Searching crystals that contain germanium for a target band gap

We search 16 crystals that contain germanium for one with a band gap of 2.260 eV, within 0.200 eV, and calculate each candidate in turn with r2SCAN in GPAW 26.7.0.

The following table gives the formation energy of the candidates, taken from earlier calculations.

| candidate | formation energy (eV/atom) |
|---|---|
| Si5Ge11 (Pm) | 0.021 |
| GeSn4PbTe6 (C2/m) | -0.243 |
| HfSi2GeO8 (P222_1) | -2.638 |
| Ge3Sn (P-3m1) | 0.056 |
| ZrHf2GeO8 (Cm) | -3.164 |
| Co3PtGe4 (Pm) | -0.193 |
| NaGeI3 (R3m) | -0.822 |
| HfGeTe4 (Cmc2_1) | -0.541 |
| Ni3IrSi2Ge2 (Pm) | -0.416 |
| Ge12SnC3 (Pm) | 0.456 |
| TiSi2Ge4SnO16 (Pmm2) | -2.196 |
| LaYGe4 (P6/mmm) | -0.628 |
| Si3Ge5 (P-43m) | 0.018 |
| TiNiGe (half-Heusler) | -0.756 |
| SiGe11 (Cm) | 0.005 |
| Sc2Ge2Te4S (Cm) | -0.847 |

Earlier results for crystals that contain germanium suggest a rule of thumb. If the formation energy is higher, the band gap is mostly smaller, and this steers the search.

The first candidate is Ge12SnC3, and its band gap comes out as 0.000 eV. The value falls short, and Sc2Ge2Te4S (formation energy -0.847 eV/atom, which is lower) comes next, giving 1.050 eV. Fitting a straight line to the last two results gives about -2.349 eV/atom for the formation energy. The closest candidate left is TiSi2Ge4SnO16 (-2.196 eV/atom), which yields 2.194 eV. This crystal matches the target of 2.260 eV, and the search ends.